**Matching a prescribed electron affinity within a set of films that contain oxygen**

Which of 12 films that contain oxygen has an electron affinity of 5.5 eV, within 0.1 eV? I calculate the electron affinity candidate by candidate with PBE in Quantum ESPRESSO 7.5. Before starting, I collect the known mean nearest-neighbour distance of each candidate from earlier calculations in a table.

```
candidate,crystal structure,film,mean nearest-neighbour distance (Å)
Y2ScNbO7(010),Cm,9.6 Å,1.9586
SiO2(110),rutile,6.0 Å,1.7085
BaO2(001),I4/mmm,3.5 Å,1.9567
GeO2(100),rutile,6.7 Å,1.8639
ScInO3(0001),R-3,9.7 Å,2.0756
LaAuO2(11-20),R-3m,3.9 Å,2.0655
Ga2O3(100),C2/m,12.1 Å,1.8866
LiAlO2(11-20),R-3m,4.2 Å,1.8660
ZnBeO2(11-20),P3m1,8.9 Å,1.6926
YAlO3(11-20),–,"11 Å, O at the surface",1.9513
TiO2(100),C2/m,5.9 Å,1.8486
Cd2As2O7(110),C2/m,5.6 Å,1.8231
```

For films that contain oxygen, earlier results show the mean nearest-neighbour distance and the electron affinity mostly moving in opposite directions: a larger mean nearest-neighbour distance, a smaller electron affinity. I choose the candidates with this in mind.

I begin with TiO2(100) and obtain an electron affinity of 4.5 eV.

The last value is too low. I continue with Cd2As2O7(110), whose mean nearest-neighbour distance of 1.8231 Å is smaller, and get 5.5 eV.

This crystal is the one I was looking for, so the search ends here.